For ScPb2SbO6 (Fm-3m), we looked for the biaxial strain in the (001) plane at which the minimum direct gap was 2.28 eV, give or take 0.03 eV. We ran PBE in SIESTA at one setting after another. All structures had been relaxed with PBEsol before we ran the calculations described here. We restricted ourselves to 0, +1.5, +3 and +4.5 %, because no calculations could be carried out at any other setting.

We started at 0 % and got 2.71 eV. We had started at one end of the range, and the result there was already too high. Because no setting lay further out on that side, the search could only continue in the other direction. The next run used +3 % and returned 2.29 eV. The value lay within the tolerance, and the search was complete after two runs.